Finding the biaxial strain in the (001) plane that gives Li3Ag (Fm-3m) a chosen mean nearest-neighbour distance

The question is which biaxial strain in the (001) plane brings the mean nearest-neighbour distance of Li3Ag (Fm-3m) to 2.774 Å, within 0.001 Å. Calculations with PBEsol in GPAW 26.7.0 answer it. The set of possible settings is limited to 0, +0.8, +1.6 and +2.4 %.

Starting at 0 % yields 2.770 Å. The value so far is too low. It is known that stretching a crystal usually moves its atoms apart. This points to +1.6 %. The run there gave 2.777 Å.

Fitting a straight line to the last two points puts the target at about +0.91 %. The run at +0.8 %, the nearest option, gives 2.773 Å. This is within the tolerance. The search ends.